Using GPAW 26.7.0 with r2SCAN, several runs were made to find the strain along [001] under uniaxial stress at which InAgS2 (P-4m2) has a volume per atom of 24.52 Å³, allowing a difference of 0.01 Å³. Only a fixed set of settings is available for the runs, namely -3.6, -2.4, -1.2 and 0 %.

A first run is made at 0 %, and it gives 24.56 Å³. At this stage the value is too high. Since stretching a crystal usually gives it more volume, the search moved to -1.2 %, and the calculation there gave 24.51 Å³. The result is within the tolerance, so the search is complete after two runs. If the runs are interpolated, the setting for exactly 24.52 Å³ comes out as about -0.96 %.